Calculations with PBE in VASP 6.6.1 are performed on one candidate at a time to find which of 11 crystals that contain lanthanum has a band gap of 4.994 eV, within 0.200 eV.

Each candidate's mean atomic mass, already known, is given in the table below.

| candidate | mean atomic mass (u) |
|---|---|
| LaIr2 (cubic Laves) | 174 |
| La2AlGaO6 (R-3) | 47 |
| LaMnFeIr2As12 (P-1) | 90 |
| LaSc3N4 (Pm-3m) | 41 |
| LaGa2BiO6 (I-42m) | 58 |
| La4Sb3 (I-43d) | 132 |
| LaN (rock salt) | 76 |
| La2Al2Au6SiSn (C2/m) | 138 |
| LaScF6 (P-3m1) | 37 |
| KLaZr2O6 (I-42m) | 46 |
| NaLaZr2O6 (Imm2) | 44 |

For crystals that contain lanthanum, it is known from earlier results that the band gap is mostly smaller where the mean atomic mass is higher. This relation served as a guide in the search. The first crystal examined is KLaZr2O6, and its band gap is 3.647 eV. The result lies below the target. Accordingly, LaScF6, whose mean atomic mass of 37 u is lower, is calculated next and gives 5.097 eV. The target of 4.994 eV is reached within the tolerance, and the search was completed after two runs with this crystal.